This section identifies a crystal among 16 crystals that contain calcium whose Young's modulus equals 271.6 GPa within 6.0 GPa. Each candidate is calculated in turn with PET-OMAD-S in UPET. For each candidate, the mean nearest-neighbour distance is known from earlier calculations, as the following table shows.

```json
[
  {"candidate": "CaSi2 (I4_1/amd)", "mean nearest-neighbour distance (Å)": 2.546},
  {"candidate": "Ca2ZrSnS6 (P2_1/c)", "mean nearest-neighbour distance (Å)": 2.582},
  {"candidate": "CaTiO3 (cubic perovskite)", "mean nearest-neighbour distance (Å)": 2.079},
  {"candidate": "CaMg2PN (P4/mmm)", "mean nearest-neighbour distance (Å)": 2.312},
  {"candidate": "Ca2GaGe (Amm2)", "mean nearest-neighbour distance (Å)": 2.840},
  {"candidate": "Ca6Bi3Br2Cl (P31m)", "mean nearest-neighbour distance (Å)": 2.940},
  {"candidate": "Ca2As5P (Cm)", "mean nearest-neighbour distance (Å)": 2.529},
  {"candidate": "SrCa3Pb12 (Im-3m)", "mean nearest-neighbour distance (Å)": 3.424},
  {"candidate": "CaCo2Se4 (spinel)", "mean nearest-neighbour distance (Å)": 2.449},
  {"candidate": "CaNbO3 (cubic perovskite)", "mean nearest-neighbour distance (Å)": 2.157},
  {"candidate": "CaZnSbF (P4/nmm)", "mean nearest-neighbour distance (Å)": 2.536},
  {"candidate": "Sr6Ca5La3 (Pm)", "mean nearest-neighbour distance (Å)": 3.820},
  {"candidate": "Ca3SbN (Pm-3m)", "mean nearest-neighbour distance (Å)": 2.600},
  {"candidate": "Ca6As2Br3Cl3 (P-4m2)", "mean nearest-neighbour distance (Å)": 2.848},
  {"candidate": "K5Ca2Bi3 (I4/mmm)", "mean nearest-neighbour distance (Å)": 3.491},
  {"candidate": "CaMg3S4 (Pm-3m)", "mean nearest-neighbour distance (Å)": 2.658}
]
```

The choice of candidates follows a trend seen in earlier results for crystals that contain calcium. In these, a larger mean nearest-neighbour distance usually comes with a lower Young's modulus.

1. For Ca3SbN, the first candidate, the calculation gives 124.0 GPa.
2. The result lies below the target, which points to CaNbO3 with its smaller mean nearest-neighbour distance of 2.157 Å. It yields 168.5 GPa.
3. The value falls short of the target. We therefore choose CaTiO3, whose mean nearest-neighbour distance is smaller at 2.079 Å, and obtain 268.6 GPa.

With this result inside the tolerance, the search identifies this crystal and concludes after three runs.